### Finding the pressure that gives GeN2 (Pa-3) a chosen band gap

Which pressure gives GeN2 (Pa-3) a band gap of 3.57 eV, within 0.04 eV? We find out by calculation with TASK in GPAW. These calculations use structures that were relaxed with r2SCAN. Only the settings 0, 5, 10, 15 and 20 GPa are open to us.

At 15 GPa, the first run yields 3.94 eV. This value is too high. One run does not show which way to go. So a second run is made at 10 GPa, and it gives 3.76 eV.

Draw a straight line through the last two results. It meets the target near 4.7 GPa. We run the nearest setting, 5 GPa, and get 3.57 eV. This falls within the tolerance. No further runs are needed.